## Screening crystals of space group Fm-3m for a target formation energy

Calculations with PBE in ABINIT 10.8.3 were made, one candidate at a time, to find which of 11 crystals of space group Fm-3m reached a formation energy of −1.0375 eV/atom, within 0.1000 eV/atom.

The volume per atom of each candidate was already known from earlier calculations and is listed below.

```
candidate  volume per atom (Å³)
K2PtCl6                  27.901
BaSrTi2O6                12.586
Cu3Pt                    13.029
Ta3V                     17.175
NbSnPb2O6                14.097
Ba2TiPbO6                14.590
K2TaSbO6                 12.950
TiSnPb2O6                13.212
ZnPb3                    28.777
Sr2HfTiO6                13.143
BaCaHf2O6                14.316
```

The choice was guided by earlier results for crystals of space group Fm-3m, in which a larger volume per atom mostly went with a higher formation energy. The first candidate was Ba2TiPbO6, whose formation energy came out as −2.3401 eV/atom. This was too low, so a crystal with a larger volume per atom was tried next: K2PtCl6, with a volume per atom of 27.901 Å³. It gave −1.2684 eV/atom. A linear estimate from the last two results put the target near a volume per atom of 30.769 Å³. The closest remaining candidate was ZnPb3 (28.777 Å³), which gave 0.1221 eV/atom. No candidate was found to meet the requirement. From the computed values and the search rule, the volume per atom of the wanted crystal was expected to lie between 27.901 Å³ and 28.777 Å³. None of the candidates not yet calculated fell there. The best result remained −1.2684 eV/atom, obtained for K2PtCl6, after three runs in total.